Runs with EAM in LAMMPS were carried out on NiCu4 (C2/m) to find the biaxial strain in the (001) plane that gives a volume per atom of 11.652 Å³, within 0.030 Å³. Only the settings -3, -1.5, 0, +1.5 and +3 % are available for the runs.

A first run was made at -3 %, giving 11.362 Å³. The value obtained so far is too low. Since stretching a crystal usually gives it more volume, the next run is made with -1.5 %, which gives 11.500 Å³. According to a straight line through the last two points, the target lies at about +0.2 %. A run at the nearest setting, 0 %, yielded 11.657 Å³. As the target is reached within the tolerance, the search is stopped. Three runs were made in all.